## Solution: a crystal among crystals that contain boron with a set minimum direct gap

The task is to find, among 17 crystals that contain boron, one whose minimum direct gap is 1.2 eV to within 0.1 eV. Each candidate is calculated separately with r2SCAN in VASP 6.6.1. These calculations use structures that had already been relaxed with rev-vdW-DF2.

For all candidates, the mean atomic mass is known in advance:

| candidate | structure | mean atomic mass (u) |
|---|---|---|
| AlBN2 | C2/m | 16.5 |
| BSb | P-6m2 | 66.3 |
| AlGaB2N4 | Pmm2 | 21.8 |
| AlBN2 | Cm | 16.5 |
| AlB3As2N2 | Pmm2 | 29.7 |
| BAs | Fmm2 | 42.9 |
| AlB2N3 | P6_3/mmc | 15.1 |
| AlGaBN3 | Cm | 24.9 |
| Ga2B2AsN3 | P-6m2 | 34.8 |
| Al2B2AsN3 | P-6m2 | 24.1 |
| InB2N3 | Fmm2 | 29.7 |
| AlB3As4 | Pmm2 | 44.9 |
| AlBN2 | Pmma | 16.5 |
| B2PN | C2/m | 16.7 |
| AlBN2 | P-62m | 16.5 |
| InBN2 | Amm2 | 38.4 |
| AlB4PN4 | Cm | 15.7 |

For crystals that contain boron, earlier results show that mean atomic mass and minimum direct gap mostly move in opposite directions: a higher mean atomic mass usually means a smaller minimum direct gap. The choice follows from this.

1. The first candidate is Ga2B2AsN3, with a minimum direct gap of 0.9 eV.
2. Since the value is too low, we choose AlB3As2N2, whose mean atomic mass is lower, at 29.7 u. Its result is 1.2 eV.

This crystal meets the target of 1.2 eV within the tolerance, so it is the one we wanted.